A search among crystals of space group P3m1 for a wanted bulk modulus

The task is to find, among 16 crystals of space group P3m1, one whose bulk modulus equals 19.04 GPa within 4.00 GPa. Calculations with rVV10 in the unnamed code are done one candidate at a time.

We begin with known results. Earlier calculations provide the mean nearest-neighbour distance of each candidate, as listed below.

```
candidate    mean nearest-neighbour distance (Å)
GePbSe3                                     2.80
Ti4Te3Se3S2                                 2.61
PtTeO                                       2.46
PbBr2                                       3.08
ScGe2SbTe5                                  2.96
CdI2                                        3.04
W2MoO6                                      2.06
PtSeO                                       2.33
Sc2GeSb2Te7                                 2.97
Pt4Se3SO4                                   2.29
PtSO                                        2.25
HfSnSe2S2                                   2.65
HfSnSeS3                                    2.62
Sc5InSbN5                                   2.17
MoSnSeS3                                    2.56
W4TeS7                                      2.47
```

Earlier results for crystals of space group P3m1 show a pattern. Those with a larger mean nearest-neighbour distance mostly have a lower bulk modulus. This guides the choice of candidates. The search starts with W2MoO6, which gives 109.77 GPa. The value is too high. A larger mean nearest-neighbour distance is called for, so Sc2GeSb2Te7 comes next (2.97 Å). The result is 37.18 GPa. The result lies above the target. We therefore turn to a crystal with a larger mean nearest-neighbour distance: PbBr2, at 3.08 Å. Its value is 18.64 GPa. With this result the target is met. The search ends here.